We sought, among 12 crystals that contain platinum, one with an elastic constant C11 of 158.14 GPa, within 5.00 GPa. The elastic constant C11 was calculated for one candidate at a time, using PET-OMat-S in UPET. Values of the formation energy from earlier calculations are available for all candidates and are collected in the table below.

```
candidate           formation energy (eV/atom)
Fe2NiPt (P4/mmm)                       −0.1706
Al3AgPtRh (P4mm)                       −0.6877
Ni2PtRu2Si10 (R3m)                     −0.3583
Ni4PdPt (R-3m)                          0.3049
Mn3FeNi3Pt (P-4m2)                     −0.0778
LaCoPtSi2 (I-4m2)                      −0.8837
CoPtRuSi6 (I4mm)                       −0.4069
NaPtGe3 (I4mm)                         −0.2846
MnAl2FePt4 (R-3m)                      −0.6148
CuPt3 (Cu3Au type)                     −0.1136
Fe2Co7Pt (P3m1)                         0.0515
Co2NiPt (I4/mmm)                       −0.0710
```

Earlier results for crystals that contain platinum show that those with a higher formation energy mostly have a higher elastic constant C11, and this trend guided the choice of candidates.

1. Starting with CuPt3, we obtain an elastic constant C11 of 273.19 GPa.
2. Next, Al3AgPtRh was chosen for its lower formation energy of −0.6877 eV/atom, since the previous value was too high. It yields 160.60 GPa.

Since its value matches the target of 158.14 GPa within the tolerance, this crystal is the one that was looked for.